The question is which of 15 films with (110) faces that contain sulfur reaches an ionisation energy of 5.96 eV, with a tolerance of 0.10 eV. Candidates are calculated individually with PBE in VASP. Earlier calculations give the band gap for every candidate, as shown in the following table.

```
candidate,crystal structure,film,band gap (eV)
CuInS2(110),I-42d,7.9 Å,0.692
Ga2Ag2TeS3(110),–,"8 Å, Te at the surface",1.674
Pb5Se3S2(110),C2/m,4.1 Å,0.763
SrS(110),rock salt,12.8 Å,2.197
PbSnS2(110),Pmc2_1,14.8 Å,1.249
HfReTe2S2(110),Imm2,5.3 Å,0.431
Pb6SeS5(110),P2/m,3.7 Å,0.716
Si7Se2S12(110),–,"14 Å, Se at the surface",2.131
CuBS2(110),I-42d,7.1 Å,1.466
Pb2SeS(110),P4/mmm,6.1 Å,1.471
Ba3ZnP2S(110),P4/mmm,6.6 Å,0.757
YPbPS(110),P4/mmm,5.8 Å,0.327
CdS(110),zinc blende,4.2 Å,2.097
SnS2(110),Fd-3m,7.9 Å,0.978
ZnS(110),zinc blende,3.9 Å,2.825
```

Among films with (110) faces that contain sulfur, a larger band gap has mostly gone with a higher ionisation energy in earlier results. The choice of candidates follows this trend.

For the first candidate, Si7Se2S12(110), the ionisation energy comes out as 6.34 eV. Since the value is above the target, a crystal with a smaller band gap is chosen next. This is Ga2Ag2TeS3(110) (1.674 eV), which gives 5.54 eV. Joining the two most recent results by a straight line indicates a band gap of about 1.914 eV. Among those left, CdS(110) (2.097 eV) lies nearest and gives 6.01 eV. This crystal is the one that was looked for, and the search ends here.